Goal: among 10 crystals of four elements, find one with a band gap of 1.626 eV, within 0.100 eV. Band gap is calculated one candidate at a time with LDA in GPAW 26.7.0. All structures were relaxed with r2SCAN before these calculations.

The table lists the known mean atomic mass of each candidate.

```
candidate             mean atomic mass (u)
HgPb3Se2S2 (Cm)                     130.53
HfSi2GeO8 (C2)                       36.27
Ba2SrTi3O9 (Cmmm)                    43.32
Ca2ScSbO6 (P4/mmm)                   34.29
Cs4GePb3Br12 (Im-3m)                109.24
Al6Ni2CuPt3 (Cmmm)                   77.34
GaIn3Te2S4 (Cm)                      79.76
ZrTi2GeO8 (Cm)                       32.30
AlInCdTe4 (I-4)                     109.23
ZrMoCN (P3m1)                        53.30
```

Earlier results for crystals of four elements show that a higher mean atomic mass mostly comes with a smaller band gap. This guides the choice of candidate. Starting point Al6Ni2CuPt3, result 0.000 eV. The result is below target, so ZrTi2GeO8, with a lower mean atomic mass of 32.30 u, is next. It gives 2.525 eV. Line through the last two results: mean atomic mass ≈ 48.34 u. Nearest candidate left is ZrMoCN at 53.30 u. It gives 0.000 eV. From a linear estimate, the target lies at a mean atomic mass of about 39.78 u. HfSi2GeO8 has 36.27 u and yields 4.477 eV. Linear estimate: mean atomic mass near 47.11 u. Ba2SrTi3O9, at 43.32 u, is nearest among those left and gives 1.721 eV. Match found after five runs: this is the crystal that was sought.